Here the goal is a formation energy of -0.6830 eV/atom for Cs2Pd3Se4 (Fmmm), to within 0.0030 eV/atom, by adjusting the share of Pd replaced by Pt. I did the calculations with rev-vdW-DF2 in CP2K 2026.2. Keep in mind that I can only compute at 0, 33.3, 66.7 and 100 %.

At 0 % the first calculation gives -0.7170 eV/atom. A run at one limit of the range gave a value that is too low. The search can only move inward from there. Next comes 66.7 %, with a result of -0.6816 eV/atom. This is close enough to -0.6830 eV/atom, so no further runs were needed.